For CeZn5 (P6/mmm), the aim was to find the biaxial strain in the (11-20) plane at which the volume per atom reaches 16.925 Å³, to within 0.030 Å³. The calculations were made with PBEsol in GPAW. Only the settings -1.2, 0, +1.2 and +2.4 % can be run, and no values in between.

I began at 0 %, which gave 16.706 Å³. It is known that stretching a crystal usually gives it more volume. As the value was too low, the next run used +1.2 %, and the result was 16.926 Å³.

As this is within the tolerance, no further runs were needed. The search took two runs in total. Between the runs, exactly 16.925 Å³ would lie at about +1.19 %, by interpolation.